We search 11 crystals of space group Cm for a shear modulus of 15 GPa, within 2 GPa, calculating one candidate at a time with SevenNet-0 in SevenNet.

The candidates and their mean nearest-neighbour distances, as found in earlier calculations, are these:

| candidate | mean nearest-neighbour distance (Å) |
|---|---|
| Al3InO6 | 1.833 |
| MgGeO3 | 1.847 |
| Lu2HfSiO7 | 1.854 |
| Al3InSn2O8 | 1.925 |
| AlIn3Sb2P2 | 2.581 |
| Ta2Nb4C3 | 2.194 |
| Hf2Ti3C2N3 | 2.170 |
| Cd4TeSeS2 | 2.634 |
| LaY5Al2O12 | 2.011 |
| Al2In3As2P3 | 2.477 |
| Ni3Sn3Bi | 2.634 |

Previous work on crystals of space group Cm shows that their mean nearest-neighbour distances and shear moduli mostly move in opposite directions, which guides the selection.

First comes LaY5Al2O12, whose shear modulus is 55 GPa. This is too high, so a crystal with a larger mean nearest-neighbour distance is next: Al2In3As2P3, with 2.477 Å. It gives 27 GPa. Since the value exceeds the target, AlIn3Sb2P2 follows, with a larger mean nearest-neighbour distance of 2.581 Å. It yields 16 GPa. That settles the search: this crystal is the one wanted.